## Cs2Pb2I3Br3 (Cmmm): biaxial strain in the (010) plane required for a given band gap

This search determined the biaxial strain in the (010) plane at which the band gap of Cs2Pb2I3Br3 (Cmmm) equalled 2.57 eV within 0.01 eV, using PBE0@PBE in GPAW. The geometries used here came from an earlier relaxation with PBEsol. The available settings were limited to -0.75, 0, +0.75 and +1.5 %, and no runs were made at other values.

At 0 %, the starting point, the result was 2.48 eV.
The result fell short of the target, but one run alone did not indicate the direction. A second run at +1.5 % gave 2.66 eV.
From the last two runs, a linear estimate placed the target at roughly +0.75 %. The nearest setting available was +0.75 %, which gave 2.57 eV.
With this value inside the tolerance, the search was complete after three runs.